This search looked for a crystal among 14 crystals that contain magnesium whose volume per atom was 28.291 Å³ to within 0.900 Å³. Each candidate was calculated separately with r2SCAN in the unnamed plane-wave code. The table below gives the known mean atomic mass of each candidate.

```
candidate           mean atomic mass (u)
Mg2Ge2Sb3P (C2)                       74
MgZn2Cd2Te5 (R3m)                    102
Sr2MgReO6 (Fm-3m)                     48
MgHg2Te3 (P3m1)                      135
MgPb2TeSe2 (Immm)                    121
MgPd3 (Cu3Au type)                    86
Mg2ZnHgTe4 (I-42m)                   103
MgHg3Te4 (P-43m)                     142
Mg3Cu3SeS5 (P3m1)                     42
CaMgTi2P4 (P4/mmm)                    36
MgHf3N4 (Pm-3m)                       77
MgZrTlAg (F-43m)                     107
MgZn2O3 (Pmm2)                        34
Mg2C3 (Pnnm)                          17
```

In earlier results for crystals that contain magnesium, a larger volume per atom was mostly found where the mean atomic mass was higher. This trend guided the search.

1. For the first candidate, Mg2C3, the calculated volume per atom was 12.527 Å³.
2. Since the last result fell short of the target, MgPd3 was tried next, as its mean atomic mass of 86 u was higher. It gave 15.191 Å³.
3. To bring the value up toward the target, MgHg3Te4 was taken next for its higher mean atomic mass of 142 u. The result was 35.053 Å³.
4. The last two results, joined by a straight line, suggested a mean atomic mass of about 123 u. The next run was therefore for MgPb2TeSe2, at 121 u, and gave 28.230 Å³.

This crystal was within the tolerance of the target, and the search ended after four runs.